Finding the pressure that gives GaSbTe2Se (R3m) the wanted density

The question was at which pressure the density of GaSbTe2Se (R3m) comes to 6.559 g/cm³, within 0.030 g/cm³. I answered it by calculations with rev-vdW-DF2 in VASP 6.6.1. As it stands, we can compute results at 0, 1, 2 and 4 GPa and at no other settings.

A first run at 0 GPa gave a value of 6.209 g/cm³. It is known that pressure raises the density. As the value was too low, the next run used 1 GPa, and the result was 6.392 g/cm³.

A linear estimate based on the last two runs gives about 1.9 GPa, so I took the nearest available setting, 2 GPa. It gave 6.540 g/cm³. With this result the target is met within the tolerance, after three runs.